Exercise: at which biaxial strain in the (11-20) plane does the volume per atom of Ga2TeSe (R-3m) reach 22.45 Å³, within 0.05 Å³? We answer this with calculations using PBEsol in VASP. A calculation is possible at -2, -1, 0, +1 and +2 %, but at no other setting.

At 0 %, the first calculation gives 22.19 Å³. The value so far is too low. We know that stretching a crystal usually gives it more volume. So the next setting is +1 %, on the side this points to. It gives 22.46 Å³. That is within the tolerance, and no further run is needed. The exact target of 22.45 Å³ would lie at about +0.96 %, by interpolation between the runs.